### Steering the maximum gap near the Fermi level of SrMg2N2 (P4mm) with the share of Mg replaced by Cu

At what share of Mg replaced by Cu does the maximum gap near the Fermi level of SrMg2N2 (P4mm) reach 1.15 eV, within 0.04 eV? Calculations with PBEsol in VASP 6.6.1 answer the question. Runs were possible at a fixed set of values, namely 0, 8.33, 12.5 and 25 %.

A first run at 8.33 % returns 1.03 eV. That is too low. A single run does not show which way to go, so a second run follows at 12.5 %. It gives 0.66 eV. The step took the value further from the target. So we try 0 %, on the opposite side. There the value is 1.16 eV. This meets the target closely enough, and the search ends.